## Target band gap for Si (diamond): search over the thickness of a hydrogen-capped film with (001) faces

The aim is to find the thickness of a hydrogen-capped film with (001) faces at which Si (diamond) has a band gap of 2.2 eV, to within 0.1 eV. Calculations use HSE06 in VASP 6.6.1. Relaxation of the structures was done earlier with PBEsol, not with the method used here. Only the settings 5.4, 8.2, 10.9 and 13.6 Å can be used.

A first calculation at 10.9 Å yields 1.9 eV. This lies below the target. A second setting, 5.4 Å, is tried to find the direction. The result is 2.8 eV. The target lies between the results at 5.4 Å and 10.9 Å. The next run is at 8.2 Å, between the two. It gives 2.2 eV. This lies within the tolerance. The search stops here, after three runs.